### A target effective electron mass among crystals of 5 elements

Among 12 crystals of 5 elements, a crystal with an effective electron mass of 0.627 mₑ within 0.040 mₑ is sought. The effective electron mass is calculated for one candidate at a time, with PBE in Quantum ESPRESSO. The band gap of each candidate is known from earlier calculations and is listed below.

| candidate | structure | band gap (eV) |
|---|---|---|
| KMgZn3AsO3 | Amm2 | 0.5 |
| NaLiMgC2O6 | R3 | 4.2 |
| Sc2Al2GaInN6 | Amm2 | 0.8 |
| KPbCO3F | P-6m2 | 3.2 |
| YSc2Ga2InN6 | C2 | 1.7 |
| BaSrHfTiO6 | Pmmm | 2.4 |
| Ba3Al3Si2GeH3 | R3 | 0.8 |
| Na4MgZnSi2O8 | P1 | 3.5 |
| YSc2AlIn2N6 | Cm | 1.7 |
| NaLiTaNbS6 | R3 | 0.9 |
| Al4GaInB2P8 | Pm | 0.7 |
| BaSr2Ti2SnO9 | P3m1 | 2.5 |

A trend is known from earlier results for crystals of 5 elements: a larger band gap mostly goes with a larger effective electron mass. It is applied here to guide the choice. For YSc2Ga2InN6, the first candidate, an effective electron mass of 0.215 mₑ is obtained. With the result too low, KPbCO3F is calculated next, as its band gap of 3.2 eV is larger. The value obtained is 0.626 mₑ. This crystal is therefore the one sought, and the search ends after two runs.